### Tuning the minimum optical phonon frequency of Al2Cu (antifluorite) by changing the pressure

The task: find the pressure at which Al2Cu (antifluorite) has a minimum optical phonon frequency of 288.0 cm⁻¹, give or take 4.0 cm⁻¹. Calculations with PBEsol, run in GPAW, will answer it. For this question, the allowed settings are 0, 5, 10 and 20 GPa. A run at any other setting is not possible.

To begin, a run at 0 GPa yields 264.8 cm⁻¹. Because we started at an extreme setting and the result was too low, there is only one direction left to go. Next comes 5 GPa, which gives 285.9 cm⁻¹. That is within the tolerance of the target, so the search is finished.